# Choosing the pressure that gives KBrO3 (R3m) a target minimum direct gap

For KBrO3 (R3m), we look for the pressure at which the minimum direct gap comes to 3.540 eV, allowing a deviation of 0.040 eV. Each run uses LDA in Quantum ESPRESSO 7.5. Structural relaxation was not part of these runs: it had been done before with r2SCAN. Calculations are available only at the following settings: 0, 1.5, 3 and 4.5 GPa.

Starting at 0 GPa, the calculation yields 3.615 eV. Our first choice was an extreme setting, and it produced a value that is too high. Only one side of the range is left to search. Running 1.5 GPa gives 3.417 eV. The settings 0 GPa and 1.5 GPa are neighbours, and the target of 3.540 eV lies between their results, yet neither result is close enough. The nearer one is 0 GPa, with 3.615 eV. A straight line between the two results reaches the target at about 0.6 GPa.